At which strain along [001] under uniaxial stress does the density of BaTiO3 (P4mm) attain 5.696 g/cm³, within a tolerance of 0.006 g/cm³? This question is addressed by PBE calculations in VASP. The set of settings at which runs were possible comprises -1.2, 0, +1.2 and +2.4 % and no others.

The search starts at 0 % and returns 5.735 g/cm³. The current value is too high. As stretching a crystal usually lowers its density, the appropriate next setting is +2.4 %, for which the calculation returned 5.657 g/cm³. A straight line through the last two runs reaches the target at approximately +1.2 %. The nearest available setting, +1.2 %, gives 5.696 g/cm³. The value thus meets the target of 5.696 g/cm³ within the stated tolerance, and the search ends here after three runs.